We look for the pressure that brings the volume per atom of LaInPd2 (P6_3/mmc) to 20.570 Å³ within 0.070 Å³, calculating with PBEsol in VASP. Within this protocol, a run can be made at each of 0, 2, 4 and 8 GPa, and at no setting outside this list.

Starting at 0 GPa, the result is 21.337 Å³. Because pressure lowers the volume per atom, a result that is too high tells us which side to search next. The protocol takes 2 GPa and obtains 20.916 Å³.

A straight line through the last two runs reaches the target at about 3.6 GPa. The nearest available setting is 4 GPa, which gives 20.544 Å³. This value satisfies the tolerance, so the protocol stops at this point.